Locating the biaxial strain in the (001) plane at which WMo3O12 (Pm) attains a prescribed in-plane stress

We ask what biaxial strain in the (001) plane brings the in-plane stress of WMo3O12 (Pm) to -2.7 GPa, allowing a deviation of 0.6 GPa. The answer is sought through calculations with rVV10 in the unnamed code. At our disposal are runs at the settings -2.4, -1.2, +1.2 and +2.4 % and at no others, and it is within this set that the answer has to be found.

The search opens with a run at -2.4 %, which gives -6.5 GPa.

It is known that more stretching needs more tensile stress. With the current value too low, this fixes the side on which the search must continue, and the run with +1.2 % returned 2.7 GPa.

Drawing a straight line through the last two points, one expects the target near -0.9 %. The run at -1.2 %, the nearest setting to this, yields -3.1 GPa.

That is close enough to -2.7 GPa, so no further run is needed.